Which of 14 films that contain nitrogen has an ionisation energy of 3.168 eV, to within 0.100 eV? To find out, the ionisation energy is calculated for one candidate at a time with r2SCAN in the unnamed plane-wave code. The table that follows sets out the mean nearest-neighbour distance for each candidate, taken from earlier calculations.

| candidate | crystal structure | film | mean nearest-neighbour distance (Å) |
|---|---|---|---|
| Li5NCl2(11-20) | R-3m | 3.6 Å | 2.048 |
| Sc5AlN6(100) | C2/m | 19.9 Å | 2.160 |
| LiSiNO(100) | Pca2_1 | 10.5 Å | 1.690 |
| Ca2PN3(001) | Cmce | 11.2 Å | 1.878 |
| Sc2GaN3(100) | Cmc2_1 | 16.1 Å | 2.003 |
| Al6GaIn2N9(11-20) | – | 10 Å, Ga at the surface | 1.892 |
| AlGa2N3(100) | Imm2 | 4.7 Å | 1.840 |
| Sc4AlGaN6(010) | C2/m | 13.8 Å | 2.102 |
| Al2In2PN3(010) | Cm | 8.8 Å | 1.976 |
| YSc2InN4(100) | I-4m2 | 6.9 Å | 2.230 |
| Ba3ZnN2O(110) | P4/mmm | 5.7 Å | 2.236 |
| Y3AlN4(11-20) | R-3m | 5.0 Å | 2.155 |
| CdCN2(11-20) | R-3m | 12.3 Å | 1.495 |
| SiGeN2O(100) | P2_1 | 9.5 Å | 1.674 |

Looking at earlier results for films that contain nitrogen, a larger mean nearest-neighbour distance generally comes with a lower ionisation energy. This trend, limited to films that contain nitrogen, shapes the search.

The search opens with Al6GaIn2N9(11-20), and the result is 5.644 eV. That is too high, so the next candidate should have a larger mean nearest-neighbour distance: Ba3ZnN2O(110), with 2.236 Å. It gives 2.140 eV. A straight line through the last two results puts the target at a mean nearest-neighbour distance of about 2.135 Å. The nearest of the remaining candidates is Y3AlN4(11-20), at 2.155 Å, and it gives 3.072 eV. That settles it: this is the crystal that meets the target of 3.168 eV.